For BaS (rock salt), the aim is a density of 4.29 g/cm³, within 0.04 g/cm³, by adjusting the share of S replaced by Te. Each run is calculated with r2SCAN+D3(BJ) in VASP 6.6.1. Runs could be performed at 0, 25, 50, 75 and 100 % and at no other settings.

A first calculation at 75 % gives 4.89 g/cm³. The value is too high, but one run cannot show the direction. A second run at 100 % gives 5.08 g/cm³. The last step led away from the target, and the run at 25 %, on the other side, yields 4.51 g/cm³. The last step went the right way but not far enough, so the next run is at 0 %. It gives 4.31 g/cm³. With this value inside the tolerance, no further runs are needed.